This example shows how to search 12 sulfur-doped crystals that contain nitrogen for a maximum gap near the Fermi level of 0.822 eV, to within 0.080 eV, by calculating the maximum gap near the Fermi level of one candidate at a time with PBE in GPAW 26.7.0. The table below lists the change in volume per atom of each candidate, taken from earlier calculations.

| candidate | crystal structure | defect | change in volume (%) |
|---|---|---|---|
| ScAl2InN4 | R3m | S-doped, cell of 32 atoms | 4.144 |
| Si3N4 | I-43d | S-doped, cell of 28 atoms | 4.647 |
| Si2GeN4 | R3m | S-doped, cell of 28 atoms | 5.217 |
| SiGeN2O | Cm | S-doped, cell of 30 atoms | 2.627 |
| Hf3N4 | I-43d | S-doped, cell of 28 atoms | 4.224 |
| YScInN3 | Cmcm | S-doped, cell of 24 atoms | 6.227 |
| Si3Ge3N8 | Imm2 | S-doped, cell of 28 atoms | 4.961 |
| BN | wurtzite | S-doped, cell of 36 atoms | 4.322 |
| BaSi6N8 | Imm2 | S-doped, cell of 30 atoms | 2.638 |
| Si5GeN8 | Pm | S-doped, cell of 28 atoms | 2.732 |
| Mg2SiGeN4 | Pc | S-doped, cell of 32 atoms | 4.429 |
| Ge5SnN8 | R-3m | S-doped, cell of 28 atoms | 5.415 |

Among sulfur-doped crystals that contain nitrogen, a larger change in volume per atom has mostly gone with a smaller maximum gap near the Fermi level in earlier results, and this helps us decide what to try next.

We start with S-doped Si5GeN8, whose maximum gap near the Fermi level comes out as 1.620 eV. That is too high, so we pick a crystal with a larger change in volume per atom: S-doped ScAl2InN4, whose change in volume per atom is 4.144 %. It gives 1.358 eV. Too high. Following the rule of thumb, we move to a larger change in volume per atom and try S-doped Si3Ge3N8 (4.961 %), which gives 0.968 eV. Using a linear estimate from the last two results, the target should lie at a change in volume per atom of about 5.267 %. The nearest candidate left is S-doped Si2GeN4, at 5.217 %, which gives 0.867 eV. This is close enough, so this crystal is our answer after four runs.